Mean nearest-neighbour distance of LiZrNbAg (Pmm2) as a function of biaxial strain in the (100) plane

For LiZrNbAg (Pmm2), the mean nearest-neighbour distance depends on the biaxial strain in the (100) plane. Using PET-OMat-S in UPET 0.3.1, we search for the biaxial strain in the (100) plane that gives 2.6976 Å, within 0.0010 Å. Consider only -1, 0, +1 and +2 %, since runs at any other setting are not possible here.

The run at 0 % returns 2.7003 Å. With the value too high, the next setting is chosen on the side indicated by the fact that stretching a crystal usually moves its atoms apart. This is -1 %, and the result is 2.6955 Å. No available setting meets the tolerance. The target 2.6976 Å falls between the results for -1 % and 0 %, which are adjacent settings. The closest result is 2.6955 Å, at -1 %. A straight line between the two results gives about -0.6 % for the target.